Which biaxial strain in the (001) plane gives V4GaS8 (F-43m) the strain normal to the plane we want?

The task is to find the biaxial strain in the (001) plane at which V4GaS8 (F-43m) has a strain normal to the plane of 0.67 %, within 0.10 %. I use r2SCAN in VASP for the calculations. I can only run the calculations at -1.5, -0.75, +0.75 and +1.5 %, so the answer must be picked from these settings.

I begin with +0.75 %, which yields −0.62 %.
The value so far is too low. Since a crystal that is stretched in a plane usually gets thinner across it, I know which side to search on, and I try −0.75 % next. It gives 0.61 %.
That is within the tolerance, which ends the search.